Among 11 crystals of the Cu3Au type, we look for a minimum optical phonon frequency of 115.9 cm⁻¹ within 4.0 cm⁻¹, computing each candidate with MACE-MPA-0 in MACE. We take the mean nearest-neighbour distance of each candidate from earlier calculations and collect it in the table below.

```
candidate  mean nearest-neighbour distance (Å)
TaMo3                                   2.8883
InAu3                                   2.9924
GaNi3                                   2.5320
PdMo3                                   2.8059
PtRu3                                   2.7190
InIr3                                   2.8161
Al3Cu                                   2.7675
Ni3Au                                   2.6170
TaCo3                                   2.5836
Ir3Pb                                   2.8616
TiZn3                                   2.7788
```

Among crystals of the Cu3Au type, a larger mean nearest-neighbour distance has mostly gone together with a lower minimum optical phonon frequency in earlier results, and the search makes use of this.

Candidate one is PtRu3, which yields 95.1 cm⁻¹. To raise the result, we pick TaCo3, whose mean nearest-neighbour distance is smaller at 2.5836 Å. The calculation gives 140.7 cm⁻¹. A straight line through the last two results puts the target at a mean nearest-neighbour distance of about 2.6572 Å. Among the remaining candidates Ni3Au comes nearest (2.6170 Å), and it gives 121.8 cm⁻¹. We end the search after three runs with no crystal found. Applied to the values obtained, the rule that guides the search requires a mean nearest-neighbour distance between 2.6170 Å and 2.7190 Å. All untried candidates lie outside this window. The closest value is Ni3Au's, 121.8 cm⁻¹.